Which of the point defects in crystals that contain sulfur has the desired change in volume per atom?

Which of 14 point defects in crystals that contain sulfur has a change in volume per atom of 3.64 %, within 0.20 %? The change in volume per atom is calculated with PET-MAD-S 1.6+D3(BJ) in UPET, one candidate at a time. For each candidate, the distance to the site's neighbours is already known from previous calculations:

```
candidate    crystal structure                                                                defect  mean distance to neighbours (Å)
Mg3Zn3SeS5                P3m1                                            Li-doped, cell of 36 atoms                           2.4264
MoS2                  P6_3/mmc                                                               6.25% I                           2.7530
SiS2                 CdI2 type                                            Br-doped, cell of 54 atoms                           2.6290
WSeS                     P-6m2                                            Cl-doped, cell of 24 atoms                           2.5070
In2S3                     R-3c                                                              12.5% Cd                           2.6706
Sn4SeS7                     Cm                                            Te-doped, cell of 24 atoms                           2.8488
WMo3Se5S3                 P3m1                                                               16.7% N                           2.0763
W2SeS3                    P3m1                                             N-doped, cell of 24 atoms                           2.0319
Bi2Sb2Se3S3                 Pm                                                               8.33% P                           2.6556
Zn3Cd3TeS5                P3m1                                            Al-doped, cell of 36 atoms                           2.3272
WMo3S8                    Pmm2                                            Br-doped, cell of 24 atoms                           2.5938
Mo2TeSe2S                 P3m1  Sb-doped, +1.6% biaxial strain in the (0001) plane, cell of 24 atoms                           2.7799
CuInS2                   I-42d                                             P-doped, cell of 32 atoms                           2.3363
TiZnAs2S8                   C2                                                               6.25% P                           2.0907
```

For point defects in crystals that contain sulfur, earlier work suggests a general tendency: where the distance to the site's neighbours is larger, the change in volume per atom is mostly larger as well. The search makes use of this. Beginning with TiZnAs2S8 with 6.25% P, the change in volume per atom is found to be 2.33 %. Since the value is too low, the next candidate should have a larger distance to the site's neighbours. Al-doped Zn3Cd3TeS5, with 2.3272 Å, gives 0.81 %. Contrary to expectation, Al-doped Zn3Cd3TeS5 lies further from the target. The distance to the site's neighbours alone does not decide the outcome, and the search goes on. With the value below the target, Sb-doped Mo2TeSe2S is chosen for its larger distance to the site's neighbours of 2.7799 Å. Its result is 0.91 %. The last result lies below the target, which points to a crystal with a larger distance to the site's neighbours. Te-doped Sn4SeS7, at 2.8488 Å, produces 3.63 %. With this value close to 3.64 %, the search has found its crystal after four runs.